The question is which pressure brings the lattice parameter b of RbC8 (Fddd) to 8.5795 Å, within 0.0070 Å. It is answered by SevenNet-0 calculations carried out with SevenNet 0.13.0. Runs are available at 0, 4, 8 and 16 GPa and at no intermediate or further settings.

The first run, at 0 GPa, gives 8.6242 Å. So far the result is too high. From physics, pressure usually shortens the lattice parameters. Accordingly, 4 GPa was run next, and it gave 8.5788 Å.

This is sufficiently close to the target of 8.5795 Å, so the search ends after two runs. Interpolated between the calculated points, the setting for exactly 8.5795 Å is about 3.94 GPa.